# A target minimum optical phonon frequency among crystals of four elements

Which of these 12 crystals of four elements has a minimum optical phonon frequency of 70.0 cm⁻¹, within 2.0 cm⁻¹? We calculate the minimum optical phonon frequency one candidate at a time with PET-OMat-S in UPET 0.3.1.

Here is the bulk modulus of each candidate, as found in earlier calculations.

```
candidate    structure  bulk modulus (GPa)
Mn5Fe5Si2B4         Cm              196.10
MnFe2Ni4Pd        Pmmm              157.99
ZrHf2MoC4         C2/m              250.70
SrZrPI             R3m               43.71
HfTaWC3           I4mm              290.84
CrCo2ReP2       Pmn2_1              235.32
HfFe2PbO6           R3              131.42
HfVWC3            P3m1              285.94
Mn3Ga2Co3N2       Pmmm              165.36
La2MnAlO6       P4/mmm              163.56
TiNb3Al2Cu6      P-3m1              148.20
GaIn2Sb2As      Pmn2_1               42.61
```

Among crystals of four elements, a higher bulk modulus has mostly gone with a higher minimum optical phonon frequency in earlier results. That guides which candidate we try.

1. The first candidate is HfTaWC3, and its minimum optical phonon frequency comes out as 104.4 cm⁻¹.
2. Too high, which points to a lower bulk modulus. Mn5Fe5Si2B4, at 196.10 GPa, gives 169.8 cm⁻¹.
3. Mn5Fe5Si2B4 went the wrong way despite its bulk modulus. So bulk modulus alone does not decide it, and the search goes on. Since that is too high, we choose GaIn2Sb2As, with a lower bulk modulus of 42.61 GPa, and obtain 31.8 cm⁻¹.
4. Too low. We move to a higher bulk modulus and take HfFe2PbO6, with 131.42 GPa, which gives 76.8 cm⁻¹.
5. Since that is too high, we choose SrZrPI, with a lower bulk modulus of 43.71 GPa, and obtain 68.8 cm⁻¹.

This is the crystal we were after, found after five runs.